Among 8 single layers, one with an ionisation energy of 5.359 eV, within 0.010 eV, was sought. Each candidate was calculated in turn with PBE in CP2K. All crystal structures came from an earlier relaxation with r2SCAN. Earlier calculations had already given the band gap for every candidate, as shown in the following table.

\begin{tabular}{lr}
\hline
candidate & band gap (eV) \\
\hline
Ga3TeSe2 & 1.638 \\
PbSb2Te4 & 0.752 \\
GaSe & 1.904 \\
Pb3Bi2Sb4Te12 & 0.813 \\
GaTe & 1.521 \\
PbBi2Te4 & 0.971 \\
Pb3Bi5SbTe12 & 0.943 \\
Pb3BiSb5Te12 & 0.804 \\
\hline
\end{tabular}

In earlier results for single layers, those with a larger band gap mostly also had a higher ionisation energy, and this trend guided the search. PbBi2Te4 was taken as the first candidate. Its ionisation energy was 5.409 eV. This was too high, so a crystal with a smaller band gap came next: Pb3Bi2Sb4Te12, with a band gap of 0.813 eV. It gave 5.221 eV. The straight line through the two latest results met the target at a band gap of about 0.929 eV, and Pb3Bi5SbTe12, at 0.943 eV, was the nearest candidate left. It gave 5.364 eV. With this, the crystal matching 5.359 eV had been found, after three runs.